# Finding a target electron affinity within films with (100) faces

Among 13 films with (100) faces, I search for an electron affinity of 3.646 eV within 0.070 eV, using HSEsol in VASP for one candidate after another. Before these calculations, the structures were relaxed with PBE.

From earlier calculations, I already have the band gap for every candidate:

| candidate | crystal structure | film | band gap (eV) |
|---|---|---|---|
| ZrGeO4(100) | I-4m2 | 7.7 Å | 4.3 |
| Na4MgTe2Cl2(100) | I4/mmm | 8.8 Å | 1.9 |
| ZrO2(100) | P4_2/nmc | 9.1 Å | 4.3 |
| LiAgF2(100) | Pmn2_1 | 9.4 Å | 2.8 |
| GaInSbAs(100) | Pmm2 | 10.9 Å | 1.0 |
| CuBiSeO(100) | P4/nmm | 7.9 Å | 1.2 |
| ZrTiO4(100) | I-4m2 | 3.9 Å | 5.2 |
| HfTiO4(100) | Pmn2_1 | 5.9 Å | 5.7 |
| Cd2HgTe2Se(100) | I-4m2 | 9.2 Å | 1.5 |
| In2SbAs(100) | Pmn2_1 | 4.5 Å | 1.8 |
| AlB2N3(100) | Imm2 | 5.5 Å | 3.9 |
| SnPb4SeS4(100) | I4mm | 6.4 Å | 0.8 |
| AuPS4(100) | I-4 | 13.1 Å | 1.2 |

I chose candidates with this in mind: among films with (100) faces, earlier results show that the electron affinity is mostly smaller where the band gap is larger. Na4MgTe2Cl2(100) comes first, and its electron affinity is 2.898 eV. Too low, so next comes SnPb4SeS4(100) with a smaller band gap of 0.8 eV, giving 3.978 eV. To bring the value down, I pick CuBiSeO(100), with a larger band gap (1.2 eV), and get 3.742 eV. The last two results, joined by a straight line, suggest a band gap of about 1.4 eV. I take Cd2HgTe2Se(100) (1.5 eV) as the nearest candidate left and get 4.260 eV. Contrary to the rule of thumb, Cd2HgTe2Se(100) took the value further from the target. The band gap clearly does not decide everything, and I go on. To bring the value down, I pick In2SbAs(100), with a larger band gap (1.8 eV), and get 3.603 eV. With this result, the search is complete. This is the crystal I was after.